**Target volume per atom of HfWC2 (R-3m): determination of the required strain along [1-100] under uniaxial stress**

At which strain along [1-100] under uniaxial stress does the volume per atom of HfWC2 (R-3m) come to 11.145 Å³, within 0.009 Å³? This is answered by MACE-MPA-0 calculations carried out in MACE 0.3.16. Only -2, -1, 0, +1 and +2 % are supported as settings for new runs.

The calculation at -1 % yields 11.187 Å³.

It is known that stretching a crystal usually gives it more volume. With the current value too high, -2 % was therefore chosen next, and 11.142 Å³ was obtained.

This is within the tolerance, and the search ends.

Interpolation between the runs places exactly 11.145 Å³ at about -1.93 %.